The density of Si5Ge3 (Pmm2) versus the biaxial strain in the (001) plane, and where it meets the target

Here the goal is a density of 3.44 g/cm³ for Si5Ge3 (Pmm2), within 0.01 g/cm³, and the setting to vary is biaxial strain in the (001) plane. All runs use r2SCAN in VASP 6.6.1. The available runs are at 0, +1, +2 and +3 %, and computing at any other setting was not possible.

The first run, at 0 %, gives 3.53 g/cm³. The value so far is too high. Since stretching a crystal usually lowers its density, the next setting to try is +2 %, which gave 3.44 g/cm³. That matches 3.44 g/cm³ within tolerance, so the search is done.